Target: a maximum zone-centre phonon frequency without LO shift of 185 cm⁻¹ for ZnAu (CsCl type), within 2 cm⁻¹. Variable: pressure. Method: PBE in SIESTA 5.4.2. Runs are available only at 0, 5, 10 and 20 GPa.

First run, at 20 GPa: 215 cm⁻¹. Run one sat at the edge of the available settings and came out too high. With one side left to search, 10 GPa is next. Result: 189 cm⁻¹. Not far enough yet. Continuing in the same direction to 0 GPa: 144 cm⁻¹. The target lies between the results at 0 GPa and 10 GPa. Next run at 5 GPa, between the two: 184 cm⁻¹. This is within tolerance. The search ends. Interpolating between the runs gives about 6.00 GPa for exactly 185 cm⁻¹.

All runs described above are listed below in the order performed.

| pressure (GPa) | max. phonon at Γ, no LO shift (cm⁻¹) |
|---|---|
| 20 | 215 |
| 10 | 189 |
| 0 | 144 |
| 5 | 184 |